**Finding the biaxial strain in the (001) plane that gives NaF (rock salt) a chosen minimum direct gap**

At what biaxial strain in the (001) plane does the minimum direct gap of NaF (rock salt) come to 6.283 eV, within 0.010 eV? I answered this with PBEsol calculations in VASP. Because the available runs cover just -1.6, -0.8, 0, +0.8 and +1.6 %, the question can only be answered to the resolution of these settings.

At 0 %, the first calculation gives 6.181 eV. Since this is too low and a single run gives no direction, a second run followed at +0.8 %, giving 6.115 eV. A straight line through the last two runs reaches the target at about -1.24 %. The nearest available setting is -1.6 %, which gives 6.313 eV. Since the target falls between the values at -1.6 % and 0 %, I tried -0.8 %, which lies between them, and it gives 6.247 eV. The search found no setting within the tolerance. The results for -1.6 % and -0.8 %, which are neighbours, lie on either side of the target of 6.283 eV. Of these, -1.6 % is closer, with 6.313 eV. By linear interpolation, the target would be reached at about -1.24 %.